The band gap of GaInSe2 (single layer) as a function of biaxial strain in its plane, with a search for a target value

Using PBE in GPAW 26.7.0, I searched for the biaxial strain in its plane that gives GaInSe2 (single layer) a band gap of 1.29 eV, within 0.03 eV. Runs were possible only at -1.5, -0.75, 0, +0.75 and +1.5 %, so the answer is limited to these settings.

At 0 %, the first result is 1.42 eV.
That is too high, and from one run I cannot tell which way to go, so I make a second run at +1.5 %. It gives 1.16 eV.
The last two runs, joined by a straight line, point to about +0.75 %. I take +0.75 % as the nearest setting and obtain 1.29 eV.
This falls within the tolerance, so I ended the search.

All runs mentioned so far are summarized below, in the order they were done.

\begin{tabular}{lr}
\hline
strain (\%) & band gap (eV) \\
\hline
0 & 1.42 \\
1.5 & 1.16 \\
0.75 & 1.29 \\
\hline
\end{tabular}